Goal: find among 9 crystals that contain hafnium a crystal whose elastic constant C11 is 431.98 GPa, within 10.00 GPa. Each candidate was calculated separately with PET-OMat-S in UPET 0.3.1.

Earlier calculations had given the formation energy for every candidate, as shown in the following table.

| candidate | structure | formation energy (eV/atom) |
|---|---|---|
| HfTi3CN3 | R3m | -1.56 |
| ZrHfAl2Pd2 | P-62m | -0.76 |
| HfFe2MoSb2 | R3m | -0.25 |
| HfWN2 | P-3m1 | -0.80 |
| HfAlCu2 | P4mm | -0.20 |
| HfMoC | P3m1 | -0.46 |
| HfTaSi2 | R-3m | -0.32 |
| HfGa4 | Im-3m | 0.10 |
| Hf3P4 | I-43d | -1.00 |

We used a trend from earlier results for crystals that contain hafnium: those with a higher formation energy mostly have a lower elastic constant C11.

We started with HfTaSi2, which gave 201.74 GPa. The value was below the target. We moved to a lower formation energy and took Hf3P4 (-1.00 eV/atom), which gave 219.08 GPa. This was too low, so a crystal with a lower formation energy came next: HfTi3CN3, whose formation energy is -1.56 eV/atom. It gave 464.09 GPa. No crystal was found. The rule used for the search, together with the results up to that point, placed the required formation energy between -1.56 eV/atom and -1.00 eV/atom. None of the remaining candidates had a value there. Of the crystals computed, HfTi3CN3 came closest, with 464.09 GPa.